# Finding the pressure at which AlAs (zinc blende) reaches a set maximum zone-centre phonon frequency without LO shift

The task is to find the pressure at which AlAs (zinc blende) has a maximum zone-centre phonon frequency without LO shift of 364.30 cm⁻¹, within 0.80 cm⁻¹. The runs use PBEsol in VASP 6.6.1. The setting must be one of 0, 1, 2 and 3 GPa, as no other runs are possible.

A first calculation at 0 GPa yields 353.42 cm⁻¹. Result of the first run: too low, at an extreme setting. That leaves the settings on one side only. Next: 1 GPa, which gives 358.93 cm⁻¹. Next comes 2 GPa, the available setting nearest to 2.0 GPa, where a straight line through the last two runs reaches the target. It gives 364.22 cm⁻¹. Here the result meets the target of 364.30 cm⁻¹ within the tolerance, and the search is finished.